# Screening films that contain silicon for a target ionisation energy

Which of 13 films that contain silicon reaches an ionisation energy of 7.341 eV, within 0.100 eV? To answer this, I computed the ionisation energy of one candidate at a time with optB86b-vdW in VASP 6.6.1. I took the crystal structures from earlier relaxations performed with PBE. From earlier calculations, I compiled the band gap of all candidates, as listed below.

<table>
<tr><th>candidate</th><th>crystal structure</th><th>film</th><th>band gap (eV)</th></tr>
<tr><td>Si2GeC(11-20)</td><td>P3m1</td><td>3.5 Å</td><td>0.15</td></tr>
<tr><td>Si2Ge(100)</td><td>C2/m</td><td>11.8 Å, H-capped</td><td>1.00</td></tr>
<tr><td>ZnSiAsP(11-20)</td><td>–</td><td>8 Å, As at the surface</td><td>0.15</td></tr>
<tr><td>SiGe3(11-20)</td><td>P3m1</td><td>12.0 Å, H-capped</td><td>0.85</td></tr>
<tr><td>Si4Br(111)</td><td>–</td><td>13 Å, H-capped, Br at the surface</td><td>0.85</td></tr>
<tr><td>Si4Cl(111)</td><td>–</td><td>13 Å, H-capped, Cl at the surface</td><td>0.90</td></tr>
<tr><td>SiGeSn2(110)</td><td>Imm2</td><td>12.4 Å, H-capped</td><td>0.55</td></tr>
<tr><td>SiGe(110)</td><td>zinc blende</td><td>15.9 Å, H-capped</td><td>0.94</td></tr>
<tr><td>SiO2(100)</td><td>P4_12_12</td><td>12.7 Å</td><td>2.18</td></tr>
<tr><td>Si4H(111)</td><td>–</td><td>13 Å, H-capped, H at the surface</td><td>1.02</td></tr>
<tr><td>SiGe2Sn(11-20)</td><td>R3m</td><td>8.4 Å, H-capped</td><td>0.91</td></tr>
<tr><td>SiGeO4(100)</td><td>P2_1</td><td>13.2 Å</td><td>1.07</td></tr>
<tr><td>TiSiO4(010)</td><td>Pmn2_1</td><td>9.0 Å</td><td>2.84</td></tr>
</table>

Earlier results for films that contain silicon show that those with a larger band gap mostly have a higher ionisation energy. I used this trend to guide the choice of candidates. I began with Si4H(111) and found an ionisation energy of 4.936 eV. The result lies below the target, which calls for a larger band gap. I took TiSiO4(010), at 2.84 eV, and its calculation gave 7.763 eV. This is too high, so I turned to a crystal with a smaller band gap: SiO2(100), whose band gap is 2.18 eV. It gave 7.378 eV. This agrees with 7.341 eV within the tolerance, so no further candidates needed to be examined.